## Looking through crystals of two elements for the right mean nearest-neighbour distance

My goal was to find, among 15 crystals of two elements, one whose mean nearest-neighbour distance comes to 3.96 Å within 0.05 Å. I ran r2SCAN+D3(BJ) calculations in GPAW for one candidate at a time. Here are the candidates with their mean atomic mass, which I had beforehand:

\begin{tabular}{lr}
\hline
candidate & mean atomic mass (u) \\
\hline
Ba2N (R-3m) & 96.2 \\
BaCl2 (P-62m) & 69.4 \\
SnI4 (P-43m) & 125.3 \\
GaTe (P-6m2) & 98.7 \\
SnS2 (P6\_3mc) & 60.9 \\
BP (wurtzite) & 20.9 \\
TiSe5 (Cmcm) & 73.8 \\
CuS (wurtzite) & 47.8 \\
CdTe (zinc blende) & 120.0 \\
Bi2O3 (Fd-3m) & 93.2 \\
GeSn (zinc blende) & 95.7 \\
CsI (CsCl type) & 129.9 \\
GaP (R-3m) & 50.3 \\
GeC (P6\_3/mmc) & 42.3 \\
CuTe (Pmmn) & 95.6 \\
\hline
\end{tabular}

From what we already know about crystals of two elements, a larger mean nearest-neighbour distance usually comes with a higher mean atomic mass. That guided the next pick.

1. I began with GaP and found a mean nearest-neighbour distance of 2.29 Å.
2. As the last result was too low, the search moved to a higher mean atomic mass and took SnI4 (125.3 u), giving 2.69 Å.
3. That was too low. I tried CsI next, with a mean atomic mass of 129.9 u, which is higher, and found 3.96 Å.

So this is the crystal I was looking for, and I stopped after three runs.